For SiO2 (P4_32_12), I look for the thickness of a film with (001) faces that brings the band gap to 3.66 eV, with a tolerance of 0.02 eV. Each run is an LDA calculation in GPAW. The settings at which I am able to carry out runs are 5.2, 8.6, 12 and 15.5 Å.

My first run is at 15.5 Å. The result is 3.80 eV. My first run used a setting at the end of the range, and its value came out too high. Only settings on one side remain, so I try 8.6 Å next, which gives 3.66 eV. This is within the tolerance, so the search ends here.